This brief seeks the strain along [001] under uniaxial stress that brings the mean nearest-neighbour distance of ZrNF (half-Heusler) to 2.2317 Å within 0.0005 Å, using PBEsol in VASP. Calculations are restricted to -1, -0.5, 0, +0.5 and +1 %, with no values in between.

The search starts at −1 %, which gives 2.2270 Å. Because stretching a crystal usually moves its atoms apart, a value that is too low points towards 0 %. That setting yields 2.2315 Å. The result is close enough to the target, and no further runs are needed.